The task is to find the share of As replaced by P that brings the mean nearest-neighbour distance of GaAlAs2 (P-4m2) to 2.4028 Å within 0.0003 Å. To this end, calculations were performed with GFN1-xTB in tblite. The available settings are limited to 0, 25, 50 and 75 %, and calculations at intermediate values are not possible.

The initial run was made at 50 % and produced 2.4035 Å. This value is too high, and a single run does not show in which direction to proceed. A second run was therefore made at 0 %, giving 2.4399 Å. The last step went in the wrong direction, so the next run was made on the other side, at 75 %. It gave 2.4027 Å. This lies within the tolerance of the target, and the search is concluded after three runs.

For reference, all runs reported so far are summarised in the table below, in order of execution.

```
share replaced (%)  mean nearest-neighbour distance (Å)
50                                               2.4035
0                                                2.4399
75                                               2.4027
```